### Crystals of space group P6/mmm with a chosen heat capacity at 300 K

Here we look for a crystal among 8 crystals of space group P6/mmm with a heat capacity at 300 K of 24.5 J/(K·mol of atoms), within 0.3 J/(K·mol of atoms), calculating the heat capacity at 300 K with PBEsol in VASP candidate by candidate.

Here are the candidates together with their mean nearest-neighbour distance, as found in earlier calculations.

```
candidate  mean nearest-neighbour distance (Å)
LuYCo6B4                                 2.184
HfNb3B8                                  2.005
NbB2                                     2.001
YCo3B2                                   2.195
Mg3TiB8                                  1.989
NaHg2                                    3.001
HfAl3B8                                  1.953
Mg3ScB8                                  2.001
```

As a guide, earlier results show that crystals of space group P6/mmm with a larger mean nearest-neighbour distance mostly have a higher heat capacity at 300 K. Starting with Mg3ScB8, the calculation gives 16.1 J/(K·mol of atoms). Since the result is below the target, a crystal with a larger mean nearest-neighbour distance comes next. NaHg2, at 3.001 Å, gives 26.8 J/(K·mol of atoms). That is too high, so the next candidate has a smaller mean nearest-neighbour distance: YCo3B2, with 2.195 Å. It gives 21.1 J/(K·mol of atoms). After three runs, the search ends without a match. The results so far and the rule that guided the search point to a mean nearest-neighbour distance between 2.195 Å and 3.001 Å, but none of the untried candidates falls in that range. The closest result was that of NaHg2, at 26.8 J/(K·mol of atoms).